# Locating the share of Cd replaced by Hg at which Zn2Cd3Te5 (Imm2) reaches a set lattice parameter c

Find the share of Cd replaced by Hg for which the lattice parameter c of Zn2Cd3Te5 (Imm2) is 6.4358 Å, to within 0.0008 Å. The lattice parameter c comes from PBE calculations in VASP. The available settings are 0, 33.3, 66.7 and 100 %. There are no runs at any other setting.

The first run is at 33.3 % and gives 6.4343 Å.

Too low, and one run alone gives no direction. At 100 % the result is 6.4560 Å.

The results at 33.3 % and 100 % bracket the target. We try 66.7 %, which lies between them: 6.4381 Å.

33.3 % and 66.7 % are neighbouring settings, and the target of 6.4358 Å lies between their results. Neither result is within the tolerance, so no setting qualifies. The closest is 33.3 %, at 6.4343 Å. A straight line between the two results reaches 6.4358 Å at about 46 %.